Aim: find the shear strain between [100] and [001] at which AlGaBi2 (P-4m2) has a mean nearest-neighbour distance of 2.780 Å, within 0.001 Å, using PBE in GPAW. Runs are possible only at 0, +1.5, +3 and +4.5 %.

Starting at 0 % gives 2.786 Å. Because the first run already sits at the end of the available range and its result is too high, the search continues on the one remaining side with +1.5 %, which yields 2.780 Å. The target, 2.780 Å, is reached within tolerance, so the search ends here after two runs.